One candidate at a time, the gap between filled and empty levels of 11 selenium-doped crystals is calculated with PBE+D3(BJ) in GPAW until one lies within 0.1 eV of 3.3 eV. The table below lists the change in volume per atom for each candidate, taken from earlier calculations.

| candidate | crystal structure | defect | change in volume (%) |
|---|---|---|---|
| SnS2 | CdI2 type | Se-doped, cell of 27 atoms | 0.83 |
| WMoTeS3 | P3m1 | Se-doped, cell of 36 atoms | 0.57 |
| WMoS4 | P-6m2 | Se-doped, cell of 24 atoms | 0.92 |
| SbSBr | Pnma | Se-doped, cell of 24 atoms | 1.10 |
| ZrHfS4 | P-3m1 | Se-doped, cell of 24 atoms | 0.87 |
| Te | P3_121 | Se-doped, cell of 27 atoms | -1.24 |
| HfO2 | CdI2 type | Se-doped, cell of 27 atoms | 11.77 |
| MoTeS | P-3m1 | Se-doped, cell of 24 atoms | 0.84 |
| MgBr2 | CdI2 type | Se-doped, −0.5% biaxial strain in the (0001) plane, cell of 27 atoms | -1.02 |
| GaSBr | Pmmn | Se-doped, cell of 24 atoms | -2.08 |
| BiSI | Pnma | Se-doped, cell of 24 atoms | 0.96 |

Earlier results for selenium-doped crystals show that those with a larger change in volume per atom mostly have a larger gap between filled and empty levels, and this guides the choice.

The first candidate is Se-doped MgBr2, with a gap between filled and empty levels of 0.4 eV. This is too low, so a crystal with a larger change in volume per atom is next: Se-doped HfO2, with 11.77 %. It gives 3.3 eV. With this result, the crystal sought has been found.